Among 12 single layers, we look for one with a work function of 6.1 eV, within 0.1 eV. The work function is calculated with PBEsol using GPAW, for one candidate after another. Earlier calculations already give the mean nearest-neighbour distance of each candidate, as listed in the table below.

| candidate | mean nearest-neighbour distance (Å) |
|---|---|
| Zr2PTe2 | 2.72 |
| TaW2S6 | 2.41 |
| TiTeSe | 2.61 |
| GeSn2Te6 | 2.86 |
| ZrHfTi2TeSe7 | 2.59 |
| NbW3Se4S4 | 2.44 |
| VCrCl6 | 2.33 |
| FeCuCl4 | 2.37 |
| Ta3SnSe8 | 2.60 |
| RuO2 | 1.98 |
| MoGeTe3 | 2.60 |
| HfNbTe4 | 2.81 |

Earlier results for single layers show that those with a larger mean nearest-neighbour distance mostly have a smaller work function, and this guides the choice of candidates.

The search starts with GeSn2Te6, which gives 5.0 eV.

That is too low, so the next candidate should have a smaller mean nearest-neighbour distance: FeCuCl4, at 2.37 Å. It gives 6.1 eV.

With this result the search ends: this crystal is the one that was looked for.